Task: find the shear strain between [110] and [001] at which the mean nearest-neighbour distance of GaAs (zinc blende) reaches 2.4841 Å, within 0.0010 Å. Each run calculates the mean nearest-neighbour distance with GFN1-xTB in tblite. The available settings are 0, +1.5, +3 and +4.5 %. Runs at other settings are not possible.

At +4.5 %, the first calculation gives 2.4763 Å. The value from the first run, made at an end of the range, is too low. The settings left all lie on one side. The next run uses +1.5 % and yields 2.4935 Å. A straight line through the last two runs reaches the target at about +3.1 %. The nearest available setting, +3 %, gives 2.4846 Å. The tolerance is met, which completes the search after three runs.